Target: a volume per atom of 15.4 Å³ ± 0.1 Å³ for MgAg (CsCl type). Setting varied: pressure. Method: PBE+D4 in VASP. Runs are available only at 0, 5, 10 and 15 GPa.

A first calculation at 0 GPa yields 17.9 Å³. Because pressure lowers the volume per atom, a value that is too high calls for a move toward 10 GPa. That run gives 16.0 Å³. The last two results, joined by a straight line, point to about 13.2 GPa. We run the nearest available setting, 15 GPa, and obtain 15.4 Å³. The search is complete after three runs, since this value is within the tolerance.

The following table gives every run in the sequence in which it was carried out.

```
pressure (GPa)  volume per atom (Å³)
0                               17.9
10                              16.0
15                              15.4
```